# A crystal with a set shear modulus among crystals that contain cobalt

Goal: among 15 crystals that contain cobalt, one with a shear modulus of 72.6 GPa, within 2.0 GPa. Candidates run one by one with PET-OMat-S in UPET. Volume per atom for each candidate, from earlier calculations:

```
candidate      structure  volume per atom (Å³)
Co6W              I4/mmm                  11.6
Co2Ag3PdSn2           Pm                  16.8
Mn3Co3Ni2N2        P-4m2                  10.4
MnCoNi2             Pmmm                  11.4
CoNiRuSi6           I4mm                  13.8
Ti4CoNiCu2          P4mm                  13.9
FeCo6Pt            Fm-3m                  11.7
Co3Mo3Si2GeSn         Pm                  14.8
Co6Pd               C2/m                  11.6
Co3Cu              P-3m1                  11.1
Co3Ni2Pd3           Pmm2                  12.7
FeCo2Ni            I-4m2                  11.0
Mn2Fe2CoNi          P4mm                  11.7
CoAuSn2             P3m1                  20.1
ZnCo4CuS8          F-43m                  15.6
```

Among crystals that contain cobalt, a larger volume per atom has mostly gone with a lower shear modulus in earlier results. The choice follows this.

Beginning with ZnCo4CuS8, the result is 38.1 GPa. That is too low, so the next candidate has a smaller volume per atom: MnCoNi2, with 11.4 Å³. It gives 70.7 GPa. This crystal lies within tolerance of the target, and the search is complete.